Calculations with PET-OMat-S in UPET, one candidate at a time, are used to find which of 9 point defects in crystals that contain lutetium has a defect formation energy of 4.7 eV, within 0.2 eV. Before the search, we gather the maximum shift of a host atom of each candidate from earlier calculations into a table.

| candidate | crystal structure | defect | max. shift of a host atom (Å) |
|---|---|---|---|
| LuNiSb | half-Heusler | Ni vacancy, cell of 23 atoms | 0.1 |
| Lu4Se3S | Pm-3m | S-on-Se antisite, cell of 32 atoms | 0.1 |
| La2LuY3O9 | Cm | Y vacancy (site 2 of 3), cell of 29 atoms | 0.5 |
| LaLuTa2O8 | C2 | Ta interstitial, cell of 25 atoms | 0.3 |
| Lu2Pd2Pb | P4/mbm | Lu vacancy, cell of 29 atoms | 0.1 |
| LuYTa2O8 | C2 | Ta interstitial, cell of 25 atoms | 0.3 |
| LuNi4Sn | F-43m | Lu-on-Ni antisite, cell of 24 atoms | 0.1 |
| LaLuCO | R3m | C vacancy, cell of 27 atoms | 0.2 |
| Lu2AgIrBi2 | R3m | Ir vacancy, cell of 23 atoms | 0.2 |

We can be guided by a trend seen before in point defects in crystals that contain lutetium: those with a larger maximum shift of a host atom mostly have a higher defect formation energy.

1. For the first candidate, the C vacancy in LaLuCO, we obtain a defect formation energy of 0.4 eV.
2. This is too low, so we turn to a crystal with a larger maximum shift of a host atom: the Ta interstitial in LaLuTa2O8, with 0.3 Å. It gives 4.7 eV.

This crystal meets the requirement, and we stop here after two runs.